## Searching crystals that contain scandium for a chosen longitudinal speed of sound

Which of 9 crystals that contain scandium has a longitudinal speed of sound of 6.41 km/s, within 0.20 km/s? We calculate the longitudinal speed of sound with PBEsol in the unnamed plane-wave code, one candidate at a time. The following table shows the known mean atomic mass of each candidate.

| candidate | mean atomic mass (u) |
|---|---|
| ScCo (CsCl type) | 51.94 |
| Y3Sc2GaN6 (C2/m) | 42.53 |
| GdScO3 (Pnma) | 50.04 |
| Sc5GeTe4 (I4/m) | 80.78 |
| ScPd7As2 (I4/mmm) | 93.97 |
| Sc3AlN4 (P-6m2) | 27.23 |
| ScAlN2 (P3m1) | 24.99 |
| Sc3AlO6 (R3) | 25.78 |
| ScTaPb2O6 (Amm2) | 73.63 |

For crystals that contain scandium, a higher mean atomic mass has mostly gone together with a lower longitudinal speed of sound in earlier results, and this helps us decide which candidate to try.

First, we calculate ScPd7As2. The result is 4.84 km/s. Too low. The next choice is ScTaPb2O6, with a lower mean atomic mass of 73.63 u, and it yields 4.60 km/s. The result for ScTaPb2O6 went the wrong way, despite the rule of thumb. The mean atomic mass alone does not settle the question, so we keep searching. Since the result is below the target, we look for a lower mean atomic mass. GdScO3, at 50.04 u, gives 6.53 km/s. GdScO3 gives 6.53 km/s, close enough to 6.41 km/s, and the search is complete.